At which strain along [0001] under uniaxial stress does the transverse strain of AlGaW4C2 (P-6m2) come to 0.3 %, within 0.1 %? This was determined from CHGNet 0.3.0 calculations in the chgnet package. Calculations can be carried out at -1, -0.5, +0.5 and +1 % only.

At -1 %, a value of 0.5 % is obtained. The value so far is too high. Since a crystal that is stretched in one direction usually shrinks across it, the next run uses +0.5 %, which gives -0.3 %. A straight line through the last two runs reaches the target at about -0.62 %. The nearest available setting is -0.5 %, which gives 0.2 %. The result is close enough to the target of 0.3 %, and three runs were needed in total.